### Control of the transverse speed of sound of MgSe (rock salt) by share of Se replaced by Te

We searched for the share of Se replaced by Te at which the transverse speed of sound of MgSe (rock salt) equals 2.80 km/s to within 0.03 km/s. All runs used r2SCAN as implemented in the unnamed code. Only the settings 0, 16.7, 66.7, 83.3 and 100 % can be computed.

The starting point was 0 %, which gave 3.34 km/s. Starting at the limit of the range, the first run gave too high a value. The remaining settings all lie on one side of it. Of these, 16.7 % comes next. Its run gives 3.16 km/s. Drawing a straight line through the last two results gives about 50 % for the target. The closest setting available, 66.7 %, gave 2.81 km/s. This lies within the tolerance of the target value. No further runs are needed.